### Determination of the biaxial strain in the (001) plane that yields a target mean nearest-neighbour distance in Cd3TeO6 (P2_1/c)

This study seeks the biaxial strain in the (001) plane that brings the mean nearest-neighbour distance of Cd3TeO6 (P2_1/c) to 2.0435 Å, within 0.0010 Å, by means of PBEsol calculations with VASP. Runs could be performed exclusively at -1, 0, +1 and +2 %, and no intermediate settings were considered.

At -1 %, the first result is 2.0276 Å.

The current value is too low. As stretching a crystal usually moves its atoms apart, the appropriate next setting is 0 %, for which the calculation returned 2.0334 Å.

From a linear estimate through the last two points, the target is expected near +1.7 %. We therefore run at +2 %, the closest available setting, and obtain 2.0466 Å.

The results at 0 % and +2 % bracket the target. A run at the intermediate setting +1 % gives 2.0399 Å.

Results for the neighbouring settings +1 % and +2 % lie on either side of the target of 2.0435 Å, and neither is within the tolerance. The best available setting is thus +2 %, which gives 2.0466 Å. Interpolating linearly between the two results yields an estimate of about +1.5 %.